A search for a set band gap across crystals that contain hafnium

We calculate the band gap of 9 crystals that contain hafnium one by one with r2SCAN in Quantum ESPRESSO until one lands within 0.200 eV of 2.233 eV. The crystal structures come from an earlier relaxation with PBEsol.

Each candidate's mean atomic mass is already known and appears below.

| candidate | structure | mean atomic mass (u) |
|---|---|---|
| Sr2ZrHfO6 | I4/m | 54 |
| ZrHfTi2O8 | Cm | 41 |
| Hf3TiN2 | Amm2 | 102 |
| HfTiNb2Si8 | Amm2 | 53 |
| Zr2HfTiO8 | Pm | 45 |
| Hf2SN2 | Immm | 83 |
| HfCrMo2 | P2/m | 106 |
| HfV2 | cubic Laves | 93 |
| BaSrHf2O6 | P4/mmm | 68 |

For crystals that contain hafnium, earlier results link a higher mean atomic mass to a smaller band gap in most cases, and the search follows this trend.

We start with ZrHfTi2O8, which gives 3.308 eV. Above target. Next comes Sr2ZrHfO6, with a higher mean atomic mass (54 u), and the result is 4.377 eV. Contrary to the guiding rule, Sr2ZrHfO6 lands further from the target. The mean atomic mass does not decide the outcome alone, and we go on. To bring the value down, we pick a crystal with a higher mean atomic mass, Hf2SN2 at 83 u. It gives 2.132 eV. The result lies within the tolerance, so this is the crystal we look for, found after three runs.